The strain along [001] under uniaxial stress is varied until the volume per atom of BP (zinc blende), calculated with PBEsol in Quantum ESPRESSO 7.5, lies within 0.01 Å³ of 11.73 Å³. Calculations are available only at 0, +0.8, +1.6 and +2.4 %.

Starting at +1.6 %, the value is 11.66 Å³. So far the result is too low, and stretching a crystal usually gives it more volume. The search therefore continues with +2.4 %, giving 11.73 Å³. That is close enough to 11.73 Å³. The search needed two runs in all.